# Searching crystals that contain zirconium for a target mean nearest-neighbour distance

The mean nearest-neighbour distance of 13 crystals that contain zirconium is calculated one by one with PBE in Quantum ESPRESSO 7.5 until one comes within 0.030 Å of 1.736 Å.

Each candidate's mean atomic mass is known beforehand and is shown in the following table.

```
candidate   structure  mean atomic mass (u)
ZrZnP           P-62m                  62.5
Zr2BC            R-3m                  51.3
ZrNbSi2O8       I-4m2                  30.7
Zr2Al3C4     P6_3/mmc                  34.6
Zr2TiS6         P-3m1                  47.0
ZrGe3O8         P-4m2                  36.4
ZrAu2PbSe4       Imm2                 126.0
ZrH2         fluorite                  31.1
ZrHfCo6B         P4mm                  70.5
Zr2TiSiO8        Cmm2                  32.2
ZrSnPb2O6         R3m                  72.0
SrZr2SnO6        Pmm2                  48.5
ZrNb5N6          Cmmm                  53.3
```

In earlier results for crystals that contain zirconium, a larger mean nearest-neighbour distance is mostly found together with a higher mean atomic mass. This helps in picking the next candidate. The search starts with Zr2TiS6, which gives a mean nearest-neighbour distance of 2.528 Å. The result is too high. Turning to a lower mean atomic mass, the next candidate is ZrH2 (31.1 u), which gives 2.081 Å. With the value too high, a candidate with a lower mean atomic mass follows. ZrNbSi2O8, whose mean atomic mass is 30.7 u, gives 1.724 Å. This crystal is the one that was looked for, and the search ends after three runs.